Which of 11 films that contain sulfur has a work function of 3.5 eV within 0.1 eV? Candidates are calculated one at a time with PBE in GPAW 26.7.0.

Candidate mean nearest-neighbour distances from earlier calculations are tabulated below.

| candidate | crystal structure | film | mean nearest-neighbour distance (Å) |
|---|---|---|---|
| PbS(110) | rock salt | 6.4 Å | 2.91 |
| Rb2PtS2(100) | Immm | 5.5 Å | 2.68 |
| ZrS(11-20) | WC type | 6.9 Å | 2.58 |
| CrCuS2(11-20) | R3m | 7.0 Å | 2.26 |
| NaNbS2(10-10) | P6_3/mmc | 11.8 Å | 2.55 |
| CoSbS(100) | Pmn2_1 | 9.1 Å | 2.27 |
| LiMnS2(11-20) | R-3m | 5.3 Å | 2.38 |
| InS(010) | Pnnm | 16.0 Å | 2.57 |
| AgBiS(010) | Pnma | 8.8 Å | 2.50 |
| Zr3P2S(110) | – | 8 Å, P at the surface | 2.51 |
| VS(100) | Pnma | 8.8 Å | 2.32 |

Among films that contain sulfur, mean nearest-neighbour distance and work function mostly move in opposite directions in earlier results: a larger mean nearest-neighbour distance goes with a smaller work function. The search uses this.

1. LiMnS2(11-20) is calculated first. Its work function is 4.6 eV.
2. Since the value exceeds the target, Rb2PtS2(100) is chosen next for its larger mean nearest-neighbour distance of 2.68 Å. Result: 3.3 eV.
3. A straight line through the last two results places the target at a mean nearest-neighbour distance of about 2.63 Å. Of the remaining candidates, ZrS(11-20) is nearest, at 2.58 Å, and gives 3.4 eV.

The target of 3.5 eV is met by this crystal, and the search stops here.